Target: band gap of ScGa2InO6 (P3m1) at 1.99 eV ± 0.01 eV. Variable: biaxial strain in the (0001) plane. Method PBEsol, program VASP 6.6.1. Runs are available only at -0.5, 0, +0.5 and +1 %.

Run 1, at 0 %: 1.95 eV. Low by more than the tolerance. Second point at -0.5 %: 2.01 eV. Result: no setting qualifies. Closest is -0.5 % with 2.01 eV. The target of 1.99 eV lies between the values for -0.5 % and 0 %, two neighbouring settings, and interpolating linearly between them places it at about -0.33 %.